Which of these 11 crystals of space group C2/m has a shear modulus of 120 GPa, within 4 GPa? The shear modulus is calculated with SevenNet-l3i5 in SevenNet 0.13.0, one candidate at a time. From earlier calculations, the candidates have the following values of volume per atom:

```
candidate     volume per atom (Å³)
Sc5Al2Sb7                    25.32
VWSi4                        13.20
Ba2SrCdFe2O6                 16.20
ZrTi2VN4                     10.06
NiCuPd2Sn4                   19.43
Ni2Cu3                       11.31
ZrHf4O10                     11.00
Ta2Nb3P5                     16.31
Ta2As3                       19.10
ScAlInN3                     11.20
Ni5Pt                        11.84
```

Since earlier results for crystals of space group C2/m show a larger volume per atom mostly going with a lower shear modulus, the search follows that pattern when choosing candidates.

The first candidate is NiCuPd2Sn4, with a shear modulus of 16 GPa. That is too low, so next comes a crystal with a smaller volume per atom: ZrTi2VN4, at 10.06 Å³. It gives 129 GPa. The last two results, joined by a straight line, point to a volume per atom near 10.81 Å³. Of the remaining crystals, ZrHf4O10 fits best (11.00 Å³). Its result is 107 GPa. No match this time. For the target (120 GPa), the results and the selection rule point to a volume per atom somewhere between 10.06 Å³ and 11.00 Å³, and none of the candidates left to try lies there. Closest so far: ZrTi2VN4, with 129 GPa.